Question: which of 11 crystals that contain copper has a Grüneisen parameter of 2.15, within 0.05? The Grüneisen parameter is calculated with PBEsol in VASP, one candidate at a time.

Below is the formation energy for each candidate, taken from earlier calculations.

| candidate | formation energy (eV/atom) |
|---|---|
| CuS2 (Pa-3) | -0.19 |
| CuBTe2 (I-42d) | 0.15 |
| CuI (wurtzite) | -0.29 |
| CuPd (CsCl type) | -0.11 |
| Ti2CuRu (P4/mmm) | -0.39 |
| InCu3 (Cu3Au type) | 0.03 |
| Li2CuAs (P6_3/mmc) | -0.52 |
| LiCu2P2 (I4/mmm) | -0.36 |
| Al2InCu3O6 (C2/m) | -1.80 |
| Ga2InCu3O6 (C2/m) | -1.32 |
| Al2Cu (I4/mcm) | -0.18 |

Among crystals that contain copper, earlier results link the two properties. When the formation energy is higher, the Grüneisen parameter is mostly larger. The choice follows this.

1. For Ti2CuRu, the first candidate, the calculation gives 1.87.
2. The value falls short. The choice moves to a higher formation energy: CuPd, at -0.11 eV/atom. It gives 2.17.

The tolerance is met, so this is the crystal we wanted.